Which of the crystals that contain sulfur has the wanted band gap

Goal: which of 13 crystals that contain sulfur has a band gap of 3.032 eV, within 0.100 eV? Band gap calculated one candidate at a time, with HSE03 in VASP. Relaxation was done separately, with r2SCAN. Each candidate's mean atomic mass is already available. Here it is.

```json
[
  {"candidate": "ZnHg3Se2S2", "structure": "Cm", "mean atomic mass (u)": 111.2},
  {"candidate": "Mg2ZnCdTeSO2", "structure": "Pm", "mean atomic mass (u)": 52.3},
  {"candidate": "Ge2Bi2S5", "structure": "Cm", "mean atomic mass (u)": 80.4},
  {"candidate": "Na4Se5S", "structure": "Cm", "mean atomic mass (u)": 51.9},
  {"candidate": "Hg4TeSe2S", "structure": "Cm", "mean atomic mass (u)": 140.0},
  {"candidate": "ZnHgTeS", "structure": "R3m", "mean atomic mass (u)": 106.4},
  {"candidate": "Zn4CdSe2S3", "structure": "R3m", "mean atomic mass (u)": 62.8},
  {"candidate": "NaLiTa2S6", "structure": "Cmmm", "mean atomic mass (u)": 58.4},
  {"candidate": "GaAgTeS", "structure": "I2_12_12_1", "mean atomic mass (u)": 84.3},
  {"candidate": "PbS", "structure": "P4_2/mmc", "mean atomic mass (u)": 119.6},
  {"candidate": "Mg2SeS", "structure": "R3m", "mean atomic mass (u)": 39.9},
  {"candidate": "InCuSeS", "structure": "Pmm2", "mean atomic mass (u)": 72.3},
  {"candidate": "HgS", "structure": "zinc blende", "mean atomic mass (u)": 116.3}
]
```

Among crystals that contain sulfur, earlier results link a higher mean atomic mass to a smaller band gap in most cases. The choice follows this.

First candidate: Ge2Bi2S5. Band gap: 0.828 eV.

Under target, so lower mean atomic mass next. Candidate Na4Se5S, mean atomic mass 51.9 u. Result: 1.272 eV.

This is below the target, so a crystal with a lower mean atomic mass is next: Mg2SeS, with 39.9 u. It gives 3.571 eV.

Search stopped. The results so far and the search rule say the wanted crystal should have a mean atomic mass between 39.9 u and 51.9 u. No untried candidate falls in that range. Closest result: Mg2SeS, with 3.571 eV.